### The strain along [010] under uniaxial stress at which NaGaSi2O6 (C2/c) reaches a chosen minimum direct gap

At which strain along [010] under uniaxial stress does the minimum direct gap of NaGaSi2O6 (C2/c) come to 4.191 eV, within 0.006 eV? This is determined here with PBE calculations carried out in VASP. Runs can be carried out only at 0, +0.75, +1.5 and +2.25 %, so the answer has to be found among these settings.

The initial run is made at +1.5 % and gives 4.152 eV. This is too low, and a single run does not show which way the setting should move, so a second run is made at +2.25 %. It gives 4.112 eV. A linear estimate from the last two points puts the target at roughly +0.77 %. The next run is therefore made at +0.75 %, the nearest available setting, and gives 4.191 eV. With this result the target of 4.191 eV is met within the tolerance, and the search ends.